This entry searches for the pressure at which TiRu (CsCl type) has a Young's modulus of 307.4 GPa, within 2.0 GPa. All runs use PBEsol in VASP. Runs are available only at 0, 3, 6 and 9 GPa.

Run 1 at 9 GPa gives 337.0 GPa. The first run used the setting at the end of the range, and its value was too high. Only settings on one side remain. The next run uses 3 GPa and gives 314.5 GPa. The last two runs, joined by a straight line, point to about 1.1 GPa. The closest available setting is 0 GPa, which gives 302.5 GPa. The search ends without a match. 0 GPa and 3 GPa are neighbours, and 307.4 GPa falls between their results. Neither is close enough. Closest: 0 GPa at 302.5 GPa. Linear interpolation puts the target near 1.2 GPa.